## Finding a crystal with a set Debye temperature among crystals that contain iridium

Among 11 crystals that contain iridium, the aim was a Debye temperature of 505 K to within 10 K. Each candidate was calculated in turn with PET-OMat-S in UPET.

From earlier calculations, the candidates had the following values of volume per atom:

| candidate | structure | volume per atom (Å³) |
|---|---|---|
| AuIrSe2 | R-3m | 23.0 |
| Al3Co2Ir | P4/mmm | 12.3 |
| NiIr3 | P4/mmm | 13.6 |
| In2Ir | antifluorite | 22.1 |
| NiIr7 | C2/m | 14.1 |
| IrP3 | Im-3 | 16.5 |
| IrMoSiGe | Pmm2 | 14.3 |
| CoIr | Pm | 12.9 |
| Ni3Cu3Ir2 | P2/m | 12.4 |
| Nb3IrSi4 | Pm | 15.2 |
| Ni3Cu3Ir2 | P2/c | 12.4 |

Among crystals that contain iridium, earlier results had shown that the Debye temperature was mostly lower where the volume per atom was larger. We used this to pick candidates.

The Debye temperature of Nb3IrSi4, the first candidate, was 361 K.

The result was below the target, so Al3Co2Ir came next, at a smaller volume per atom of 12.3 Å³. It gave 505 K.

This was the crystal the search had been looking for, found after two runs.